The aim was a volume per atom of 14.975 Å³ for Pt3Ge2 (Cmcm), within 0.070 Å³, by adjusting the share of Ge replaced by Si. All runs were PBEsol calculations in VASP. The set-up only allows runs at 0, 25, 50, 75 and 100 %, so I can't check any intermediate values.

A first calculation at 100 % came out at 14.831 Å³. The first run used a setting at one end of the range, and its result was too low. That leaves only the settings on one side, so I tried 50 % next, which gave 15.465 Å³. Since the target falls between what 50 % and 100 % gave, I did a run at 75 %, which lies between the two, and got 15.159 Å³. None of the available settings gets within the tolerance. The target of 14.975 Å³ sits between the results for 75 % and 100 %, adjacent settings, and the better of them is 100 % with 14.831 Å³. A linear interpolation suggests the target would be reached at about 89 %.